In this example we search 12 crystals that contain gallium for a band gap of 2.0 eV, allowing 0.2 eV, and we calculate the band gap of one candidate at a time with HSE06@PBE in GPAW. The crystal structures used here had been relaxed beforehand with PBEsol.

To steer the search we use the mean atomic mass, which is already known for every candidate, as shown in the table below.

| candidate | mean atomic mass (u) |
|---|---|
| MgZnAl3GaO8 (R3m) | 26.3 |
| Al3Ga2InN6 (Cm) | 34.9 |
| YGaO3 (R-3c) | 41.3 |
| Al3Ga2As2P3 (Cm) | 46.3 |
| Al7GaN8 (Pmm2) | 23.2 |
| AlGa3SbAsP2 (Pm) | 61.8 |
| Al2Ga3N5 (Cm) | 33.3 |
| GaHO2 (Pnma) | 25.7 |
| Al2GaIn3N6 (P31m) | 46.0 |
| Al2Ga3N5 (Imm2) | 33.3 |
| GaBP2 (P3m1) | 35.6 |
| GaIn5P6 (P3m1) | 69.1 |

Our choice is guided by earlier results for crystals that contain gallium, in which a higher mean atomic mass mostly went along with a smaller band gap.

The search opens with AlGa3SbAsP2, whose calculated band gap is 1.1 eV. As the last result is too low, we pick Al3Ga2As2P3, whose mean atomic mass of 46.3 u is lower, and find 2.1 eV. That falls within the tolerance, so the search ends here with this crystal after two runs.